At what strain along [1-100] under uniaxial stress does the volume per atom of Mg2GeSnO6 (R3) come to 10.505 Å³, within 0.007 Å³? To find out, calculations were run with PBEsol in VASP. Calculations are available only at the settings -1.6, -0.8, 0, +0.8 and +1.6 %.

A first calculation at 0 % gives a value of 10.527 Å³.

At this stage the value was too high. It is known that stretching a crystal usually gives it more volume. The search therefore turned to -0.8 %, and the result was 10.491 Å³.

Between the neighbouring settings -0.8 % and 0 %, the result passes the target of 10.505 Å³, but neither setting gives a value within the tolerance. The closest result, 10.491 Å³, belongs to -0.8 %. A linear estimate between the two puts the target at about -0.49 %.